The task is to find, among 11 crystals with the zinc-blende structure, one with an elastic constant C11 within 8.0 GPa of 71.6 GPa. Each candidate requires a separate PET-MAD-S 1.6 calculation in UPET 0.3.1.

The mean nearest-neighbour distance of each candidate is known from earlier calculations and is listed below.

```
candidate,mean nearest-neighbour distance (Å)
CuTe,2.53
SiC,1.89
ZnS,2.33
CuO,1.93
ZnSe,2.45
InBi,2.92
PbS,2.86
AlAs,2.46
CuSe,2.35
CdSe,2.66
BAs,2.07
```

Rule from earlier results, limited to crystals with the zinc-blende structure: a larger mean nearest-neighbour distance mostly goes with a lower elastic constant C11. This rule guides the choice.

Starting with BAs, the calculated elastic constant C11 is 251.7 GPa. Too high. Next: CdSe, with a larger mean nearest-neighbour distance (2.66 Å). Result: 59.8 GPa. A linear estimate gives about 2.62 Å for the mean nearest-neighbour distance required. Among the candidates not yet calculated, CuTe is closest at 2.53 Å. Its result is 76.8 GPa. This is the crystal sought. The search is complete after three runs.